For GaN (rock salt), we look for the biaxial strain in the (110) plane that brings the density to 7.587 g/cm³, allowing a deviation of 0.020 g/cm³, and we do so by running LDA calculations in CP2K 2026.2. We should keep in mind that runs are possible only at -1.5, -0.75, 0, +0.75 and +1.5 %.

Starting at 0 %, we obtain 7.487 g/cm³. We know that stretching a crystal usually lowers its density. With the current value too low, this points us toward -1.5 %, and the run there gives 7.660 g/cm³. Fitting a straight line to the last two points, we expect the target at about -0.87 %, so the next run is at -0.75 %, the nearest available setting. It yields 7.574 g/cm³. Since this is within the tolerance of the target, the search ends at this point.

For reference, the runs discussed above are gathered in the following table in the order in which they were made.

| strain (%) | density (g/cm³) |
|---|---|
| 0 | 7.487 |
| -1.5 | 7.660 |
| -0.75 | 7.574 |